A target maximum zone-centre phonon frequency without LO shift in crystals of four elements

Take 10 crystals of four elements. We're looking for a maximum zone-centre phonon frequency without LO shift of 538.6 cm⁻¹, to within 20.0 cm⁻¹. We compute one candidate at a time, with PBE+D3(BJ) in CP2K.

Each candidate has a known bulk modulus from earlier calculations. They are listed below.

```
candidate          bulk modulus (GPa)
Al2GaSb2As (P3m1)               56.29
BiSbTe2Se (P2/m)                39.28
Al2GaInO6 (R3)                 194.87
CdHgTeSe (R3m)                  43.33
GaInSbN (Pmm2)                  68.02
Cd3HgSe2S2 (Pmm2)               54.20
Al2GaAsN2 (P3m1)               117.88
GaInSbP (R3m)                   57.03
RbSrIBr2 (P4/mmm)               17.47
CdSnSbP (R3m)                   44.50
```

Earlier results on crystals of four elements tell us something. Bulk moduli and maximum zone-centre phonon frequencies without LO shift mostly rise together there. A higher bulk modulus points to a higher maximum zone-centre phonon frequency without LO shift. That guides the search. For Al2GaAsN2, the maximum zone-centre phonon frequency without LO shift is 621.2 cm⁻¹. That's our starting point. Too high. So next we want a lower bulk modulus. That's GaInSbN, at 68.02 GPa. It gives 529.7 cm⁻¹. That does it. The value for GaInSbN is 529.7 cm⁻¹, within range of 538.6 cm⁻¹.